This page tracks a search through 14 crystals that contain oxygen for a maximum zone-centre phonon frequency without LO shift of 1441 cm⁻¹ within 40 cm⁻¹, with each candidate calculated separately in the unnamed plane-wave code at the PBEsol level.

From previous calculations we already know the mean nearest-neighbour distance of each candidate. These values are listed here.

```
candidate	structure	mean nearest-neighbour distance (Å)
ScNbO4	P2/c	1.94
Sr2Ca2Bi2O	Imm2	2.77
Na2CO3	C2/m	1.67
KBaTa2O6	Fm-3m	2.18
Y2Si2O7	P2_1/m	1.73
ZnSiO3	R-3	1.82
Ba2ZrSnO6	P4/mmm	2.24
IrO2	rutile	1.95
HfSn3O8	C2/m	2.07
Li3PO4	Pnma	1.69
CsPH2O4	P2_1/m	1.47
KAl4IO6	P6/mmm	2.00
La2YAlO6	P4/mmm	2.10
VPbO2	R-3m	2.14
```

To pick candidates, we rely on what earlier results for crystals that contain oxygen show: those with a larger mean nearest-neighbour distance mostly have a lower maximum zone-centre phonon frequency without LO shift.

Starting with CsPH2O4, the maximum zone-centre phonon frequency without LO shift is 2527 cm⁻¹. The target lies below this value. The next crystal should have a larger mean nearest-neighbour distance, and VPbO2, at 2.14 Å, is chosen. Its result is 477 cm⁻¹. The linear estimate from the last two results is a mean nearest-neighbour distance of about 1.82 Å, so we take ZnSiO3, whose mean nearest-neighbour distance of 1.82 Å is nearest among those left. It gives 767 cm⁻¹. Because the result is too low, we choose Na2CO3 next, whose mean nearest-neighbour distance of 1.67 Å is smaller. Its value is 1436 cm⁻¹. With this result the search is complete, as this crystal is the one we set out to find.